NbSeS (P3m1): choosing the number of layers to obtain a given density of states near the Fermi level

Calculations with VASP, using PBE+D3(BJ), are employed to determine the number of layers at which the density of states near the Fermi level of NbSeS (P3m1) equals 0.585 states/eV per atom to within 0.004 states/eV per atom. Calculations are, however, available only at 1, 2, 3 and 4 layers, so the answer must be drawn from these settings alone.

Starting at 2 layers, one obtains 0.619 states/eV per atom. To learn how the value responds, a second calculation is carried out at 4 layers, the first having come out too high. It yields 0.585 states/eV per atom. This falls within the tolerance, and the search concludes after two runs.